# Choosing the strain along [0001] under uniaxial stress that gives ScAlGaInO6 (R3) a target volume per atom

Problem: at which strain along [0001] under uniaxial stress does the volume per atom of ScAlGaInO6 (R3) reach 10.895 Å³, within 0.005 Å³? We answer this with CHGNet 0.3.0 calculations in the chgnet package. Calculations are available only at the following settings: -1, -0.5, 0, +0.5 and +1 %.

At +0.5 %, the first result is 10.921 Å³. Physics tells us that stretching a crystal usually gives it more volume. With the current value too high, the search moves to -0.5 %, which gives 10.869 Å³. Next, a straight line through the two latest points suggests about 0.00 %. The nearest available choice, 0 %, yields 10.896 Å³. We have reached the target of 10.895 Å³ within the tolerance, so we stop.